**Screening formation energies of crystals that contain lanthanum**

Goal: find, among 15 crystals that contain lanthanum, a crystal whose formation energy is -0.579 eV/atom within 0.100 eV/atom. Calculations use PBEsol in VASP, one candidate at a time. Already available for every candidate is the mean atomic mass, listed here.

| candidate | structure | mean atomic mass (u) |
|---|---|---|
| La8SeS7O4 | P1 | 73.93 |
| La3YS4 | Pm-3m | 79.23 |
| LaYO3 | R32 | 55.16 |
| La2Mn2I | P-6m2 | 102.92 |
| LaZrCoAu | Amm2 | 121.51 |
| NaLaZr2O6 | Imm2 | 44.03 |
| LaCrSe3 | R-3c | 85.56 |
| LaAlO3 | Cmcm | 42.78 |
| CaLaCd4 | F-43m | 104.77 |
| KLaTiNbO6 | F-43m | 41.48 |
| La3ReO8 | Cmcm | 60.91 |
| LaAl6 | P4/nbm | 42.97 |
| LaVGe4 | F222 | 80.06 |
| LaIO | P4/nmm | 93.94 |
| La2Pt3Ru3B4 | P6/mmm | 100.79 |

Earlier results for crystals that contain lanthanum show that those with a higher mean atomic mass mostly have a higher formation energy. This guides the choice among the candidates.

Starting with LaCrSe3, the result is -1.167 eV/atom.

Since this falls short, a candidate with a higher mean atomic mass is chosen: LaIO (93.94 u), which returns -2.966 eV/atom.

This goes the wrong way, with LaIO further from the target than the previous candidate. More than mean atomic mass matters here, and the search carries on. With the value too low, LaZrCoAu comes next for its higher mean atomic mass of 121.51 u, and it gives -0.303 eV/atom.

Above target, so the next pick is CaLaCd4, whose mean atomic mass, 104.77 u, is lower. Result: -0.343 eV/atom.

The result lies above the target, so the search moves to a lower mean atomic mass. La2Pt3Ru3B4, at 100.79 u, gives -0.524 eV/atom.

That matches the target within tolerance, and the search ends with this crystal.